Which of the point defects in crystals that contain selenium has the wanted change in volume per atom

Search over 10 point defects in crystals that contain selenium for a change in volume per atom of -0.9 %, within 0.2 %. Method: SevenNet-0. Program: SevenNet. One candidate per run.

The table below gives the distance to the site's neighbours of every candidate. These values come from earlier calculations.

| candidate | crystal structure | defect | mean distance to neighbours (Å) |
|---|---|---|---|
| Sc2MnSe4 | I4_1/amd | Sb-doped, cell of 28 atoms | 2.722 |
| Ge3Sn3TeSe5 | P3m1 | Pb-doped, cell of 36 atoms | 3.191 |
| Zn5Se2S3 | R3m | 6.67% Ga | 2.423 |
| Bi2SeO2 | I4/mmm | Hf-doped, cell of 25 atoms | 2.078 |
| ScZrAgSe4 | Imma | Al-doped, cell of 28 atoms | 2.609 |
| Cd6Se5S | R3 | Au-doped, cell of 24 atoms | 2.559 |
| MnSe | R-3m | Sb-doped, cell of 28 atoms | 2.859 |
| Sn4PbSe5 | I4/mmm | 10% Cl | 3.147 |
| MgCdSn2Se4 | Cmmm | 6.25% Cl | 3.098 |
| NiAsSe | P2_13 | P-doped, cell of 24 atoms | 2.350 |

Among point defects in crystals that contain selenium, those with a larger distance to the site's neighbours mostly have a larger change in volume per atom. The search uses this.

Pb-doped Ge3Sn3TeSe5 is calculated first. It gives 0.4 %. This is too high. The next candidate is Sb-doped MnSe, whose distance to the site's neighbours is smaller, at 2.859 Å. It gives 2.7 %. Sb-doped MnSe goes against the rule of thumb. Its result is further from the target. The distance to the site's neighbours alone does not decide. The search continues. Because the last value is too high, Hf-doped Bi2SeO2 is chosen next for its smaller distance to the site's neighbours of 2.078 Å, yielding -2.2 %. A straight line through the last two points meets the target near a distance to the site's neighbours of 2.285 Å. Among those left, P-doped NiAsSe is nearest with 2.350 Å. Its result is -0.9 %. This crystal meets the target. Done.